Worked example: the share of Ta replaced by Ti at which Ta (bcc) reaches a given lattice parameter a

We wish to know the share of Ta replaced by Ti at which the lattice parameter a of Ta (bcc) comes to 3.3187 Å, give or take 0.0030 Å. Calculations with PBE, carried out in GPAW, will settle the question. It should be borne in mind that the computations are limited to 0, 25, 50, 75 and 100 %.

The opening run is made at 100 %, and it returns 3.2521 Å.

With the first run made at a limit of the range and its value too low, settings on only one side are left for consideration. 75 % is selected next. The result is 3.2662 Å.

Since the last step helped without reaching the target, we carry on to 25 % and find 3.3011 Å.

We moved in the right direction but fell short, and the next run is therefore at 0 %. It yields 3.3207 Å.

This meets the target of 3.3187 Å within the tolerance, and the search ends after four runs.

By interpolation between the runs made, the value would equal 3.3187 Å at roughly 2.6 %.